### Tuning the change in volume per atom of Ni3Ge (Cu3Au type) by pressure

This workflow looks for the pressure that brings the change in volume per atom of Ni3Ge (Cu3Au type) to −1.53 %, allowing a deviation of 0.10 %, and answers the question with AM05 calculations in SIESTA 5.4.2. Calculations are limited to a fixed set of settings, namely 2, 4, 6 and 8 GPa.

Starting at 6 GPa, the workflow obtains −2.25 %. Because the result is too low and one run cannot tell which way to go, 4 GPa is tried as a second setting, giving −1.55 %. The value is close enough to the target, and the workflow ends the search at this point.